### Finding the biaxial strain in the (0001) plane at which Ga2In3As3P2 (R3m) reaches a wanted density

At which biaxial strain in the (0001) plane does the density of Ga2In3As3P2 (R3m) reach 4.997 g/cm³, within 0.005 g/cm³? We answer this with WC calculations in SIESTA 5.4.2. Runs can be performed at -0.5, 0, +0.5 and +1 %, but not at any intermediate setting.

The first calculation, at 0 %, yields 5.029 g/cm³. The result so far is too high. Since stretching a crystal usually lowers its density, we move to +1 %, which gives 4.959 g/cm³. A linear estimate from the last two results points to about +0.46 %, so we run at +0.5 % and obtain 4.995 g/cm³. This lies within the tolerance, which completes the search.